For MgSe (wurtzite), the strain along [11-20] under uniaxial stress is sought at which the volume per atom comes to 26.750 Å³, with a tolerance of 0.009 Å³. The runs are WC calculations performed in SIESTA. Within the present scheme, calculations are possible exclusively at -2.25, -1.5, -0.75 and 0 %.

At −0.75 %, the first calculation yields 26.692 Å³.

The current value is too low. It is known that stretching a crystal usually gives it more volume. The search therefore moves to 0 %, which yields 26.746 Å³.

With this result inside the tolerance, the search ends.